This entry follows a search among 11 crystals of space group I4/mmm for a density of 6.276 g/cm³, to within 0.200 g/cm³. Each candidate was calculated in turn with PBE in the unnamed code. The mean atomic mass of every candidate is already known and is listed below.

```json
[
  {"candidate": "Zn2Cu", "mean atomic mass (u)": 65},
  {"candidate": "Mg2CdSe3", "mean atomic mass (u)": 66},
  {"candidate": "PbS", "mean atomic mass (u)": 120},
  {"candidate": "Sc2AlN2", "mean atomic mass (u)": 29},
  {"candidate": "Al2Ga3N5", "mean atomic mass (u)": 33},
  {"candidate": "Si2C", "mean atomic mass (u)": 23},
  {"candidate": "KF", "mean atomic mass (u)": 29},
  {"candidate": "MgCd3S4", "mean atomic mass (u)": 61},
  {"candidate": "Mg3SnN2", "mean atomic mass (u)": 37},
  {"candidate": "Sc2Hf", "mean atomic mass (u)": 89},
  {"candidate": "Ta5N", "mean atomic mass (u)": 153}
]
```

Earlier data on crystals of space group I4/mmm point the way here. Those with a higher mean atomic mass mostly show a higher density. The search begins with MgCd3S4, which gives 5.051 g/cm³. Too low, so we looked for a higher mean atomic mass. The choice is Mg2CdSe3, whose mean atomic mass is 66 u, and the result is 5.027 g/cm³. The result for Mg2CdSe3 moved away from the target, against the rule of thumb, so the mean atomic mass is not all that matters. The search continues. Since the value is too low, the next candidate should have a higher mean atomic mass. That is PbS, at 120 u, and it yields 7.328 g/cm³. A straight-line estimate through the last two results lands at a mean atomic mass of about 95 u. Since Sc2Hf, at 89 u, is closest among the rest, it was run next and gave 6.318 g/cm³. The calculation for Sc2Hf gives 6.318 g/cm³, which meets the target of 6.276 g/cm³. In total the search used four runs.